The question in this section is which of 11 crystals that contain rubidium has a band gap of 9.1 eV, to within 0.3 eV. The band gap was calculated one candidate at a time with GLLB-SC in GPAW. Prior to the calculations reported here, each structure was relaxed with PBEsol.

The mean atomic mass of each candidate is already known and is listed in the table below.

```
candidate           mean atomic mass (u)
RbO (P6_3/mmc)                      50.7
Rb2TlBiCl6 (Fm-3m)                  79.7
Rb2HgO2 (I4/mmm)                    80.7
RbCl (CsCl type)                    60.5
RbAlO2 (Fd-3m)                      36.1
RbInTe2 (I4/mcm)                   113.9
Rb4HCl3 (P4/mmm)                    56.2
RbAsF6 (R-3)                        34.3
CsRbSnF6 (P3m1)                     50.1
Rb2PdCl6 (Fm-3m)                    54.5
RbAgO (I4/mmm)                      69.8
```

Earlier results for crystals that contain rubidium show that those with a higher mean atomic mass mostly have a smaller band gap, and this was used to guide the choice of candidates. The first candidate is Rb2PdCl6, and its band gap comes out as 2.4 eV. Since the result is too low, I moved to RbAsF6, whose mean atomic mass is lower at 34.3 u, and this gives 9.0 eV. This lies close enough to the target of 9.1 eV, so the search ended with this crystal after two runs.